Setting the biaxial strain in the (10-10) plane for a target volume per atom in Mg2Zn2SeS3 (P3m1)

Calculations with PBEsol in VASP are used to find the biaxial strain in the (10-10) plane at which the volume per atom of Mg2Zn2SeS3 (P3m1) comes to 22.00 Å³, within 0.03 Å³. The available runs cover 0, +0.8, +1.6 and +2.4 % and nothing in between.

The search opens at 0 %, where the result is 21.63 Å³.
The value so far is too low. Since stretching a crystal usually gives it more volume, the next setting to try is +1.6 %, which gives 22.00 Å³.
This lies close enough to the target to end the search.